At which pressure does the maximum atomic spin moment of In2CoCu (P-6m2) reach 0.56 μB, to within 0.02 μB? Calculations with PBEsol in the unnamed code answer this. The available settings are 0, 3, 6, 9 and 12 GPa, and no others.

A first run is made at 3 GPa. It gives 0.77 μB.

That is too high, and one run does not show which way to go. A second run at 9 GPa gives 0.61 μB.

The last two runs, joined by a straight line, point to about 10.9 GPa. The run is made at 12 GPa, the nearest setting, and gives 0.57 μB.

This is close enough, and the search ends.